To find the biaxial strain in the (0001) plane at which Al2AsP (R3m) has an in-plane stress of −2.326 GPa within 0.200 GPa, runs at several settings are calculated with GFN1-xTB in tblite. Calculations are available only at -1.5, -0.75, +0.75 and +1.5 %.

At +0.75 %, the first calculation gives 1.054 GPa.

So far the value is too high. It is known that more stretching needs more tensile stress, and this points to −1.5 % as the next setting. The calculation there gives −2.341 GPa. The target is reached within the tolerance, and the search finishes here.